Sought: one of 10 lead-doped crystals with a change in volume per atom of 3.87 %, within 0.20 %. Candidates are calculated one at a time with PBEsol in Quantum ESPRESSO.

For each candidate, the distance to the site's neighbours from earlier calculations is:

| candidate | crystal structure | defect | mean distance to neighbours (Å) |
|---|---|---|---|
| Na2PtH6 | Fm-3m | Pb-doped, cell of 36 atoms | 2.66 |
| AlGaInP3 | P3m1 | Pb-doped, cell of 24 atoms | 2.64 |
| AlGa2N3 | Cmc2_1 | Pb-doped, cell of 24 atoms | 2.21 |
| Zr3CN2 | P-3m1 | Pb-doped, cell of 24 atoms | 2.46 |
| LaAlO3 | I4/mcm | Pb-doped, cell of 40 atoms | 2.18 |
| AlGeP | P3m1 | Pb-doped, cell of 24 atoms | 2.60 |
| NaBi2 | cubic Laves | Pb-doped, cell of 24 atoms | 3.26 |
| Ni3Sn | P6_3/mmc | Pb-doped, cell of 24 atoms | 2.65 |
| NaCoCl3 | Cmcm | Pb-doped, cell of 30 atoms | 2.94 |
| ScAl3N4 | P3m1 | Pb-doped, cell of 32 atoms | 2.25 |

Earlier results for lead-doped crystals show that a larger distance to the site's neighbours mostly goes with a smaller change in volume per atom. This guides the choice of candidates.

First candidate: Pb-doped Zr3CN2. Its change in volume per atom comes out as 3.45 %. The value lies below the target, so Pb-doped ScAl3N4 is chosen for its smaller distance to the site's neighbours, 2.25 Å. It yields 4.01 %. The result is within the tolerance. This crystal is the one sought, found after two runs.